We determine the biaxial strain in the (100) plane for which the mean nearest-neighbour distance of CuAuPdSn (Pmm2) comes to 2.7637 Å, within 0.0030 Å, by a sequence of calculations with MACE-MPA-0 in MACE. At settings other than -3.6, -2.4, -1.2 and 0 %, no runs could be done.

A first run is made at 0 %. It gives 2.7812 Å.

It is known that stretching a crystal usually moves its atoms apart. With the current value too high, the search therefore moves to −1.2 %, where the result is 2.7634 Å.

This lies within the tolerance, and the search ends after two runs.

The interpolated setting for exactly 2.7637 Å is about −1.18 %.